**Matching a target density within a set of crystals of space group C2/m**

This page tracks a search through 12 crystals of space group C2/m for a density of 6.773 g/cm³ within 0.300 g/cm³, with each candidate calculated separately in CP2K at the rev-vdW-DF2 level. We already have the mean atomic mass for all candidates, and it is listed here.

<table>
<tr><th>candidate</th><th>mean atomic mass (u)</th></tr>
<tr><td>TiSnSe4</td><td>80</td></tr>
<tr><td>NaCu3Ru2S6</td><td>51</td></tr>
<tr><td>GaCuCl4</td><td>46</td></tr>
<tr><td>TaPtSe4</td><td>115</td></tr>
<tr><td>W2Mo3</td><td>131</td></tr>
<tr><td>PtSnSe3S</td><td>97</td></tr>
<tr><td>Ta2SnS6</td><td>75</td></tr>
<tr><td>Sn6Te2SeS3</td><td>95</td></tr>
<tr><td>ZrHf3Se8</td><td>105</td></tr>
<tr><td>Hf4Nb3C7</td><td>77</td></tr>
<tr><td>NiPtO4</td><td>53</td></tr>
<tr><td>PtSnS4</td><td>74</td></tr>
</table>

To pick candidates, we rely on what earlier results for crystals of space group C2/m show: those with a higher mean atomic mass mostly also have a higher density. Starting with NaCu3Ru2S6, the density is 4.253 g/cm³. Because the result is too low, we choose PtSnS4 next, whose mean atomic mass of 74 u is higher. Its value is 5.753 g/cm³. Drawing a straight line through the two latest results suggests a mean atomic mass of roughly 90 u. The closest remaining crystal is Sn6Te2SeS3, at 95 u, which yields 5.535 g/cm³. With Sn6Te2SeS3 the value moved the wrong way, so factors other than the mean atomic mass must play a part. The search goes on. Because the result is too low, we choose ZrHf3Se8 next, whose mean atomic mass of 105 u is higher. Its value is 6.868 g/cm³. Since the result agrees with the target value, 6.773 g/cm³, within the tolerance, this is the crystal we wanted.